The exercise asked at which share of P replaced by Sb the Debye temperature of LiZnP (half-Heusler) reached 432 K, within 10 K. Calculations with PET-MAD-S 1.6 in UPET were used to answer it. The available settings were 0, 25, 50, 75 and 100 %, and no calculations were made between or beyond them.

Starting at 0 %, we found 510 K.

With the first run at the end of the available range and its result too high, every remaining candidate lay on one side. We took 25 % next and obtained 432 K.

The result was close enough to 432 K, within the tolerance, and the search stopped here.